Search for the share of Li replaced by K that gives LiBr (rock salt) a target density

At which share of Li replaced by K does LiBr (rock salt) have a density of 2.91 g/cm³? A deviation of up to 0.05 g/cm³ is accepted. The search uses PBE+D3 calculations run in SIESTA. The set of accessible settings is limited to 0, 25, 50, 75 and 100 %.

Run 1: 100 %. Result: 2.69 g/cm³.

Run 1 used the outermost setting. The value was below the target. Settings past this end do not exist. The search therefore continues inward with 50 %. This run gives 2.89 g/cm³. This lies within the tolerance. The search ends after two runs.